Searching among crystals of three elements for a crystal with a chosen estimated Vickers hardness

Target for this search: an estimated Vickers hardness of 19.48 GPa, within 1.00 GPa, among 10 crystals of three elements. Candidates are calculated in turn with GFN1-xTB in tblite.

From earlier calculations, volume per atom is already known for each candidate:

| candidate | volume per atom (Å³) |
|---|---|
| Al2AsP (Pm) | 21.442 |
| Si5SnN8 (F-43m) | 9.438 |
| Ga3AlAs4 (P-43m) | 23.404 |
| B2PN (I-42d) | 8.678 |
| Si3SnC4 (Pmm2) | 11.694 |
| In7As6P (R3) | 27.866 |
| GaAlAs2 (P3m1) | 22.805 |
| B6PN5 (P31m) | 6.848 |
| B2AsP (P-4m2) | 12.533 |
| Al5As2P3 (Cm) | 21.433 |

Guiding the choice is a rule from earlier results for crystals of three elements: as volume per atom rises, estimated Vickers hardness mostly falls.

Starting with B2PN, the calculation gives 30.98 GPa.

Since the result is above the target, B2AsP is chosen next for its larger volume per atom of 12.533 Å³. Its result is 19.82 GPa.

Being within the tolerance, this crystal concludes the search.